At which biaxial strain in the (100) plane does the density of Zr2HfTiS8 (C222) come to 3.800 g/cm³, within 0.010 g/cm³? We answer this with PET-OMat-S calculations in UPET 0.3.1. Calculations are available only at -1.5, 0, +1.5 and +3 %.

The first run, at 0 %, gives 3.927 g/cm³. It is known that stretching a crystal usually lowers its density. As the result was too high, the search moved to +3 % and obtained 3.807 g/cm³. This result lies within the tolerance, which ends the search after two runs.